To find the pressure at which Cu3Au (Cu3Au type) has a lattice parameter a of 3.640 Å (within 0.006 Å), I ran a series of r2SCAN calculations in the unnamed code. It should be said that the calculations are restricted to 0, 5, 10, 15 and 20 GPa.

At 10 GPa, the calculation gives 3.667 Å. Because pressure usually shortens the lattice parameters, and the current value is too high, the appropriate next step is 20 GPa. The run there gives 3.615 Å. Drawing a straight line through the two most recent points puts the target near 15.2 GPa, so the next run is at 15 GPa, the closest setting available, and it yields 3.639 Å. That is close enough to the target of 3.640 Å, and the search concludes after three runs.